## Adjustment of share of Ni replaced by Cu to set the density of AlNi (CsCl type)

Problem: find the share of Ni replaced by Cu at which the density of AlNi (CsCl type) reaches 5.783 g/cm³ within 0.010 g/cm³. The density is calculated with PBE in VASP 6.6.1. Only the settings 0, 25, 50, 75 and 100 % can be computed.

The first run, at 25 %, gives 5.832 g/cm³.

Result above target, direction unknown. Second run at 75 %: 5.723 g/cm³.

A straight line through the last two runs reaches the target at about 47 %. The nearest available setting is 50 %, which gives 5.777 g/cm³.

The deviation from 5.783 g/cm³ is within the tolerance. The search is complete after three runs.